Pressure needed to reach a target mean nearest-neighbour distance in HfMoN2 (P-6m2)

At which pressure does the mean nearest-neighbour distance of HfMoN2 (P-6m2) reach 2.174 Å, within 0.001 Å? This is answered here by calculations with r2SCAN in VASP 6.6.1. The runs were limited to 0, 4, 8 and 12 GPa, and any answer has to be chosen from among these settings.

The first run, at 0 GPa, gives 2.192 Å. The value so far is too high. Since pressure usually brings the atoms closer together, the next setting to try is 4 GPa, which gives 2.183 Å.

Drawing a straight line through the last two points gives about 8.0 GPa for the target. The nearest setting we can use is 8 GPa. It gives 2.174 Å. This is within the tolerance, so the search ends here.